# Tuning the band gap of InBAsP (Pmn2_1) through the biaxial strain in the (001) plane

The aim is to find the biaxial strain in the (001) plane at which the band gap of InBAsP (Pmn2_1) reaches 0.869 eV, within 0.007 eV. Calculations with HSE06@PBE in GPAW are used to answer this. Before these calculations, the structures were relaxed with a different method, PBEsol. The choice is limited to -2.4, -1.6, -0.8 and 0 %, because runs were possible only at these settings.

The first run, at 0 %, gives 0.819 eV. With the first run at the limit of the range and its value too low, only the settings on the far side were left to try. −0.8 % came next and gave 0.856 eV. The last step was in the right direction but too short. Continuing to −2.4 % gives 0.930 eV. The target lies between the results at −2.4 % and −0.8 %, so the next run is at −1.6 %, between them. It gives 0.891 eV. The neighbouring settings −1.6 % and −0.8 % gave results on either side of 0.869 eV, but neither came within the tolerance. The closer of the two was −0.8 %, with 0.856 eV. A straight line between the two results reaches 0.869 eV at about −1.10 %.

The runs described so far are summarised below in the order in which they were made.

| strain (%) | band gap (eV) |
|---|---|
| 0 | 0.819 |
| −0.8 | 0.856 |
| −2.4 | 0.930 |
| −1.6 | 0.891 |